Which of these 10 crystals that contain tin has a minimum direct gap of 0.9 eV, within 0.1 eV? We calculate the minimum direct gap for one candidate at a time, using PBEsol in SIESTA 5.4.2. The mean atomic mass is already known for every candidate. Here it is:

| candidate | structure | mean atomic mass (u) |
|---|---|---|
| Cd4SiSnO8 | P2/m | 51.74 |
| Ge2SnTe3 | P-3m1 | 107.80 |
| CdSnF4 | R-3m | 51.19 |
| ZrSn2PbO6 | P4/mmm | 63.18 |
| ZrHfSn2O6 | P4/mmm | 60.31 |
| GaAgSnS4 | I-4 | 60.65 |
| ZnAg2SnS4 | I-4 | 66.01 |
| Al2SnO5 | Cmcm | 31.58 |
| Mg2ZnSnO4 | I4mm | 37.09 |
| Si2SnO6 | C2 | 30.10 |

Here is a helpful pattern from earlier results: among crystals that contain tin, the minimum direct gap mostly falls as the mean atomic mass rises. So we let the mean atomic mass guide our choice.

The first candidate is ZrHfSn2O6, which gives 1.7 eV.

The value is above the target. We move to a higher mean atomic mass and pick ZnAg2SnS4, with 66.01 u, which gives 0.5 eV.

A straight line through the last two results puts the target at a mean atomic mass of about 64.11 u. Of the crystals left, ZrSn2PbO6 comes nearest, with 63.18 u, and it gives 1.2 eV.

This search ends without finding the crystal we wanted. According to the results so far and the rule we used to choose candidates, its mean atomic mass should lie between 63.18 u and 66.01 u. None of the untried candidates has a mean atomic mass in that range. Over all three runs, the closest result was the one for ZrSn2PbO6, at 1.2 eV.